The task: find the thickness of a film with (010) faces at which the ionisation energy of Zn4SeS3 (Cm) comes to 6.090 eV, within 0.010 eV. The runs use PBEsol in Quantum ESPRESSO. For this search, the available settings are 3.8, 5.8, 7.7 and 9.6 Å. Values in between cannot be calculated.

The first run, at 5.8 Å, gives 6.123 eV. Too high, then. With one run, the direction is not yet clear. We try 7.7 Å next and get 6.084 eV. This is close enough to 6.090 eV. The answer is 7.7 Å, with 6.084 eV, after two runs.